**Biaxial strain in the (001) plane and the density of Si3Ge2Sn3C4 (Cm)**

The task is to find the biaxial strain in the (001) plane that brings the density of Si3Ge2Sn3C4 (Cm) to 5.255 g/cm³. A deviation of up to 0.010 g/cm³ is accepted. We use PBEsol in VASP 6.6.1. The calculations can be done at 0, +1, +2 and +3 % only.

A first run at 0 % gives 5.457 g/cm³.

The current result is too high. Because stretching a crystal usually lowers its density, the search turned to +2 %, which gave 5.324 g/cm³.

The last two runs suggest, on a straight line, about +3.0 %. So the next run is at +3 %, the nearest setting. It gives 5.258 g/cm³.

This is within the tolerance, and the search ends.